Controlling the effective electron mass of CdSe (zinc blende) with the share of Cd replaced by Mg: a worked exercise

Problem: at which share of Cd replaced by Mg does the effective electron mass of CdSe (zinc blende) reach 0.09 mₑ, within 0.01 mₑ? We answer this with calculations using r2SCAN in the unnamed plane-wave code. The allowed settings are 0, 25, 50, 75 and 100 %, and no others.

Start with a run at 75 %. This gives 0.19 mₑ. The result is above the target. To learn which way the value moves, we run at 50 %. This gives 0.17 mₑ. That step was in the right direction, but too short. The next run is at 25 %. It yields 0.14 mₑ. We are closer, but still short of the target. We push on to 0 % and get 0.09 mₑ. The result agrees with the target 0.09 mₑ within the tolerance. We stop after four runs.

All runs from this exercise are collected in the following table. The order is the order of calculation.

| share replaced (%) | electron mass (mₑ) |
|---|---|
| 75 | 0.19 |
| 50 | 0.17 |
| 25 | 0.14 |
| 0 | 0.09 |